Searching crystals that contain niobium for a target density of states near the Fermi level

Which of 10 crystals that contain niobium has a density of states near the Fermi level of 0.91 states/eV per atom, within 0.02 states/eV per atom? The density of states near the Fermi level is calculated for one candidate at a time with r2SCAN in Quantum ESPRESSO 7.5. Before these calculations, all crystal structures had been relaxed with PBE.

The candidates and their known mean atomic mass are as follows:

```
candidate,structure,mean atomic mass (u)
TaNb2Ru3,P4/mmm,111.7
NbAlCo2,P4/mmm,59.4
NbW,CsCl type,138.4
NbRuB,P-62m,68.3
NbN,P6_3/mmc,53.5
NbSiC2,P6_3mc,36.3
NbC,rock salt,52.5
ZrNb5,P2/m,92.6
NbW,Cmmm,138.4
Ti3NbSi4,Pmmm,43.6
```

Earlier results for crystals that contain niobium show that a higher mean atomic mass mostly goes with a higher density of states near the Fermi level. This guides the choice among the candidates.

First comes ZrNb5, with a density of states near the Fermi level of 1.40 states/eV per atom. Since this exceeds the target, the search moves to a lower mean atomic mass. NbSiC2 has 36.3 u and gives 0.39 states/eV per atom. A straight line through the last two results puts the target at a mean atomic mass of about 65.3 u. Of the candidates left, NbRuB is closest, at 68.3 u. It gives 0.61 states/eV per atom. The expected range for the mean atomic mass is 68.3 u to 92.6 u. It follows from the results so far and the rule that guided the search. No untried candidate lies inside it. The closest result was NbRuB's, at 0.61 states/eV per atom. The search ends here.